A screen of crystals of space group P3m1 by mean nearest-neighbour distance

The task is to find, among 12 crystals of space group P3m1, one with a mean nearest-neighbour distance of 2.334 Å, to within 0.030 Å. Each candidate is calculated separately with r2SCAN in VASP.

The following table gives the known mean atomic mass of every candidate.

```
candidate,mean atomic mass (u)
Hg4TeSeS2,134.1
InAuSe2,117.4
Al5GaP6,32.5
Ta2V3CN4,58.3
Al6PN5,21.9
AlBSbP,47.6
Cd4TeSeS2,90.0
Ga2SbP,73.0
SrAlSiH,35.9
Si7Sn9,79.1
TaW5CN5,98.5
Si3GeC4,25.6
```

Within crystals of space group P3m1, the mean nearest-neighbour distance has mostly been larger where the mean atomic mass is higher, according to earlier results. This rule, limited to crystals of space group P3m1, steers the choice of candidates.

The search starts with Ta2V3CN4, which gives 2.112 Å. The result falls short, and the next choice is Cd4TeSeS2, whose mean atomic mass of 90.0 u is higher. It yields 2.610 Å. A straight line through the last two results puts the target at a mean atomic mass of about 72.4 u. Of the candidates left, Ga2SbP comes nearest (73.0 u), and it gives 2.442 Å. No crystal was found. Taken together, the computed values and the search rule indicate that the wanted mean atomic mass lies between 58.3 u and 73.0 u. None of the candidates not yet computed falls there. Of the crystals computed, Ga2SbP came closest, with 2.442 Å.